The question is at which biaxial strain in the (11-20) plane the volume per atom of Zn2SeS (P3m1) reaches 21.82 Å³. A tolerance of 0.03 Å³ is allowed. Calculations with Stillinger-Weber in LAMMPS 22 Jul 2025 answer it. The available settings are 0, +1, +2 and +3 %. No others can be used.

The first run is at +3 %. It gives 22.03 Å³. The value so far is too high. We know that stretching a crystal usually gives it more volume. The next setting is therefore +1 %. It gives 21.58 Å³.

A straight line through the last two runs reaches the target at about +2.1 %. The nearest available setting is +2 %. It gives 21.80 Å³. This matches the target of 21.82 Å³ within the tolerance. The search ends after three runs.

The runs are summarized in the following table. They appear in the order in which they were carried out.

<table>
<tr><th>strain (%)</th><th>volume per atom (Å³)</th></tr>
<tr><td>3</td><td>22.03</td></tr>
<tr><td>1</td><td>21.58</td></tr>
<tr><td>2</td><td>21.80</td></tr>
</table>